Our aim is a crystal with a mean nearest-neighbour distance of 2.554 Å, within 0.020 Å, among 12 crystals that contain sulfur. We calculate candidates one after the other with PET-OMat-S+D3(BJ) in UPET. The table below lists the mean atomic mass of each candidate, which is already known.

| candidate | structure | mean atomic mass (u) |
|---|---|---|
| TaCuS3 | Pnma | 68.1 |
| Al2GaSe2S | Cm | 52.3 |
| HgPb3SeS3 | Pm | 124.7 |
| CrMoSO5 | Pm | 32.5 |
| Zn4SeS3 | R3m | 54.6 |
| ZrHfS4 | P-4m2 | 66.3 |
| Mo3SeS5 | Cm | 58.6 |
| MnS2 | P-1 | 39.7 |
| Ti2Sn3Se5S5 | Cm | 67.1 |
| Lu2SeS2 | P-3m1 | 98.6 |
| Na4SiCS6 | C2 | 27.0 |
| SrS | rock salt | 59.8 |

The choice follows a trend from earlier results for crystals that contain sulfur: where the mean atomic mass is higher, the mean nearest-neighbour distance is mostly larger.

Our first calculation, for Mo3SeS5, yields a mean nearest-neighbour distance of 2.409 Å. Too low. We therefore turn to Ti2Sn3Se5S5, whose mean atomic mass is higher at 67.1 u, and obtain 2.540 Å. This is the crystal in question, and the search ends after two runs.